Search among crystals that contain gallium for a given bulk modulus

Which of 12 crystals that contain gallium comes to a bulk modulus of 71.4 GPa, within 5.0 GPa? Calculations with PET-OMAD-S in UPET 0.3.1, made one candidate at a time, answer this.

The formation energy of each candidate is known from earlier calculations and is listed in the following table.

```
candidate,structure,formation energy (eV/atom)
Al3GaSb2As2,Fmm2,-0.23
GaAlN2,P3m1,-1.05
Al2GaN3,I-4m2,-1.18
Ga3CdPt2,Pn-3m,-0.42
Ga4Sb3As,P-43m,-0.16
AlGa3P4,P-43m,-0.44
Zn5Ga3,R-3m,0.04
Al3Ga3Sb2As4,Pm,-0.26
BaGaCuP2,I-4m2,-0.62
Ga3In2P5,Imm2,-0.31
AlGaSbAs,Pc,-0.23
GaAlSb2,P-4m2,-0.12
```

The choice was guided by earlier results for crystals that contain gallium, in which a higher formation energy mostly came with a lower bulk modulus. A first calculation for Al2GaN3 gave 190.3 GPa. With the result too high, a higher formation energy was called for, and Ga3In2P5 (-0.31 eV/atom) came next, giving 71.9 GPa. With this result inside the tolerance, this crystal is the one sought, found after two runs.